**Which of the crystals that contain nitrogen reaches a chosen minimum direct gap**

This section searches 11 crystals that contain nitrogen for a minimum direct gap of 0.48 eV, with a tolerance of 0.10 eV. We compute the minimum direct gap of one candidate after another with r2SCAN+rVV10 in the unnamed code. We know the mean atomic mass of all candidates in advance, as the table below shows.

| candidate | mean atomic mass (u) |
|---|---|
| Y2ScGaN4 (R3m) | 44 |
| Sc3AlGaN5 (R3m) | 30 |
| ScN (rock salt) | 29 |
| PdN2O6 (P2_1/c) | 26 |
| H5C5N3O (P-1) | 9 |
| AgCNO (Cm) | 37 |
| AlN (zinc blende) | 20 |
| CaHfN2 (I4_1/amd) | 62 |
| H3C4S2NO (P-1) | 13 |
| AlBN2 (Pmm2) | 16 |
| Sc3GaN4 (Pmmm) | 33 |

The choice of the next candidate follows a trend seen in earlier results for crystals that contain nitrogen: a higher mean atomic mass mostly comes with a smaller minimum direct gap.

We begin with AlBN2, which gives 3.30 eV.

Since the result exceeds the target, the next candidate has a higher mean atomic mass. We take Y2ScGaN4 (44 u) and find 1.76 eV.

Too high a value calls for a higher mean atomic mass. With 62 u, CaHfN2 fits, and its calculation yields 0.46 eV.

The result meets the target of 0.48 eV, so this crystal is the one sought.